One of 11 crystals of space group Immm is wanted whose formation energy is −0.4457 eV/atom within 0.0600 eV/atom. The formation energy comes from rev-vdW-DF2 runs in CP2K, one crystal per run.

For every candidate, the volume per atom is already available from previous calculations and is listed below.

| candidate | volume per atom (Å³) |
|---|---|
| Hf2TaC3 | 11.9 |
| ZrHf4N5 | 11.6 |
| ZrTi2N3 | 10.5 |
| Cd3Se2S | 22.5 |
| Zn3Se2S | 18.4 |
| TaPd2 | 15.7 |
| ZrHf4C5 | 12.5 |
| YAl2N3 | 10.8 |
| YSc2N3 | 12.5 |
| YGa2N3 | 11.6 |
| VPt2 | 14.5 |

Guide for the choice: in earlier results for crystals of space group Immm, the formation energy was mostly higher where the volume per atom was larger.

Starting with YGa2N3, the formation energy comes out at −0.6804 eV/atom. Below the target. Next is ZrHf4C5, whose volume per atom is larger at 12.5 Å³, with a result of −1.1157 eV/atom. Against the rule of thumb, the value for ZrHf4C5 is further from the target. The volume per atom is clearly not the whole story. Since that is too low, TaPd2, with a larger volume per atom of 15.7 Å³, is next. Result: −0.4781 eV/atom. This crystal is the one sought, and the search ends here.